Here 9 crystals that contain zinc are screened for a formation energy of -0.65 eV/atom, within 0.06 eV/atom. The formation energy of each candidate is computed separately with PBE in VASP. Earlier calculations give the mean nearest-neighbour distance of every candidate. These values are collected in the table below.

| candidate | structure | mean nearest-neighbour distance (Å) |
|---|---|---|
| ZnCd3N | Pm-3m | 2.51 |
| Mg2Zn | R32 | 2.99 |
| ZnPt6Sn | P4/mmm | 2.79 |
| La2TiZnO6 | R-3 | 2.07 |
| ZnCd2S3 | P3m1 | 2.46 |
| Ti2ZnPt | P4/mmm | 2.74 |
| ZnCdSe2 | Pmc2_1 | 2.53 |
| Zn6TeSe2S3 | P4/mmm | 2.59 |
| CaZnCd2O4 | Cm | 2.10 |

The choice of candidates rests on earlier results for crystals that contain zinc. In these, the formation energy is mostly higher where the mean nearest-neighbour distance is larger.

Beginning with CaZnCd2O4, the calculated formation energy is -1.57 eV/atom. A result that is too low calls for a larger mean nearest-neighbour distance. The candidate ZnCd2S3 has 2.46 Å. It yields -0.66 eV/atom. This value is within the tolerance. The search thus ends after two runs with this crystal.